### Finding a crystal with a given maximum gap near the Fermi level among titanium-doped crystals

Which of 11 titanium-doped crystals has a maximum gap near the Fermi level of 1.85 eV, within 0.06 eV? To answer this, the maximum gap near the Fermi level of one candidate after another is calculated with PBEsol in VASP. Previous calculations supply the distance to the site's neighbours of all candidates, as shown in the table below.

```
candidate  crystal structure                             defect  mean distance to neighbours (Å)
LaCrO3                  R-3c         Ti-doped, cell of 40 atoms                           1.9691
ZnCo2S4               spinel         Ti-doped, cell of 28 atoms                           2.4072
ScAlIn2O6                 R3         Ti-doped, cell of 40 atoms                           2.0193
HfSe2                      –  Ti-doped, sheet, cell of 36 atoms                           2.5707
Y2MgS4                spinel         Ti-doped, cell of 28 atoms                           2.5128
AlFeBi2O6                 R3         Ti-doped, cell of 40 atoms                           2.0353
GeO2                P4_2/mnm         Ti-doped, cell of 24 atoms                           1.9392
SnSiO4               P-42_1m         Ti-doped, cell of 24 atoms                           1.9627
Hf2SN2                 P-3m1         Ti-doped, cell of 30 atoms                           1.9888
PbAs2O6                P-31m         Ti-doped, cell of 27 atoms                           1.9585
YN                 rock salt         Ti-doped, cell of 32 atoms                           2.2833
```

Previous work on titanium-doped crystals indicates that a larger distance to the site's neighbours usually accompanies a smaller maximum gap near the Fermi level. This relation helps decide which candidate to try next.

1. The first candidate is Ti-doped LaCrO3, and its maximum gap near the Fermi level comes out as 0.94 eV.
2. The result lies below the target, so the next choice is Ti-doped PbAs2O6, with a smaller distance to the site's neighbours of 1.9585 Å. This gives 1.83 eV.

This crystal meets the requirement, and the search is complete after two runs.